# Finding the thickness of a hydrogen-capped film with (110) faces at which SiC (zinc blende) reaches a wanted band gap

At which thickness of a hydrogen-capped film with (110) faces does the band gap of SiC (zinc blende) reach 2.20 eV, within 0.04 eV? We answer this with r2SCAN calculations in GPAW. Runs can be performed at 6.2, 9.2, 12.3 and 15.4 Å, but not at any intermediate setting.

Starting at 6.2 Å, we obtain 2.89 eV. Starting from an extreme setting, the first result came out too high. This leaves the settings on one side only, and the next run, with 9.2 Å, yields 2.43 eV. The trend is right but the step was too short, so we run at 12.3 Å and get 2.21 eV. This matches the target of 2.20 eV within the tolerance, so the search ends.